Runs with PBEsol in Quantum ESPRESSO were used to locate the biaxial strain in the (001) plane at which the volume per atom of Sr3HfTiO7 (I4mm) equals 13.48 Å³ to within 0.05 Å³. Calculations can only be done at -2.4, -1.2, 0, +1.2 and +2.4 %.

At +2.4 %, the first calculation gives 14.16 Å³. So far the value is too high. The next setting follows from the fact that stretching a crystal usually gives it more volume, which points to +1.2 %. Its result is 13.92 Å³. A linear estimate from the last two points puts the target near -1.0 %. The closest setting that can be run is -1.2 %, and it gives 13.46 Å³. That meets the target within the tolerance, and the search ends there.

Here are all the runs described above, in the order they were made:

| strain (%) | volume per atom (Å³) |
|---|---|
| 2.4 | 14.16 |
| 1.2 | 13.92 |
| -1.2 | 13.46 |